You vary the biaxial strain in the (001) plane for LiScTeS (Pmm2) until its density comes to 4.05 g/cm³ within 0.01 g/cm³. The calculations run in VASP 6.6.1 with PBEsol. For this task, you pick your runs from -3, -2, -1 and 0 % and from nothing else.

The first run, at -3 %, gives 4.18 g/cm³. So far the result is too high. We know that stretching a crystal usually lowers its density. This tells us which side to search, and the next run uses -1 %, which gives 4.09 g/cm³.

A straight line through the last two runs reaches the target at about -0.1 %. The nearest available setting is 0 %, which gives 4.04 g/cm³. This lies within the tolerance, so the search stops.